The task is to find the strain along [0001] under uniaxial stress that brings the mean nearest-neighbour distance of AlInCdO4 (R3m) to 2.0156 Å, within 0.0006 Å. Calculations with MACE-MPA-0 in MACE 0.3.16 answer it. At present the workflow accepts just the settings -1.5, -1, -0.5 and 0 %.

The first result is 2.0171 Å, at 0 %. The current value is too high, and stretching a crystal usually moves its atoms apart. The next run therefore uses -1 % and returns 2.0107 Å. The next run, at -0.5 %, lies between -1 % and 0 %, whose results enclose the target. It gives 2.0139 Å. Between -0.5 % and 0 %, which sit next to each other among the available settings, the result crosses 2.0156 Å without either run landing within the tolerance. The search reports 0 % as the closest, at 2.0171 Å. Linear interpolation gives about -0.23 %.